### Finding the strain along [1-100] under uniaxial stress that gives AlP (wurtzite) the wanted uniaxial stress

At what strain along [1-100] under uniaxial stress does AlP (wurtzite) reach a uniaxial stress of -1.25 GPa, within 0.20 GPa? To find out, I run calculations with PBEsol in VASP. The calculations can be set up at -2, -1, +1 and +2 %, and at no other settings.

First run: at -2 %, the value is -2.40 GPa. So far the result is too low. It is known that more stretching needs more tensile stress. That points to +1 % as the next setting, and it gives 1.25 GPa.

Linearly, the last two runs point to about -1.1 %. The run at -1 %, as close as the settings allow, gives -1.19 GPa. That is close enough to the target of -1.25 GPa, and the search stops after three runs.